**Na2Mg2CS (P4mm): minimum direct gap against biaxial strain in the (001) plane**

This run series determines the biaxial strain in the (001) plane at which the minimum direct gap of Na2Mg2CS (P4mm) reaches 1.293 eV, within 0.005 eV. Each run is an r2SCAN calculation in VASP. The structures used here come from a prior relaxation with PBEsol. Only the settings -1.5, -0.75, 0, +0.75 and +1.5 % are available for runs.

The first run is at 0 %. It gives 1.349 eV. This value is too high. A single run does not show which direction lowers it. A second run is therefore made at +0.75 %. It gives 1.323 eV. The last two results define a straight line. This line meets the target at about +1.62 %. The next run uses the nearest setting, +1.5 %, and gives 1.294 eV. The result is close enough to the target. The search finishes after three runs.